At what pressure does the lattice parameter c of GaBAs2 (R3m) reach 17.8667 Å, to within 0.0200 Å? This is answered with a series of PET-MAD-S 1.6 calculations in UPET. Calculations can be carried out only at 0, 3, 6 and 12 GPa, so any answer is restricted to these settings.

Starting at 0 GPa gives a value of 18.3459 Å. Because pressure usually shortens the lattice parameters and the current value is too high, the workflow selects 3 GPa as the next setting. It returns 18.1961 Å. A linear estimate from the last two results puts the target at roughly 9.6 GPa, so the next run is at 12 GPa. It gives 17.8579 Å. As this falls within the tolerance, the search is complete after three runs.